The aim is to find the biaxial strain in the (0001) plane at which Li2BrCl (P3m1) reaches a volume per atom of 23.150 Å³, to within 0.030 Å³. We use r2SCAN calculations, run in the unnamed code. Calculations are only available at the following settings: -1, 0, +1 and +2 %.

At −1 %, the first run gives 22.450 Å³.

So far the result is too low. We know that stretching a crystal usually gives it more volume, and that points the search toward 0 %. The run with 0 % gave 22.694 Å³.

Drawing a straight line through the last two results puts the target at about +1.9 %. We run at +2 %, the closest setting available, and get 23.147 Å³.

This meets the target of 23.150 Å³ within the tolerance, so no further runs are needed.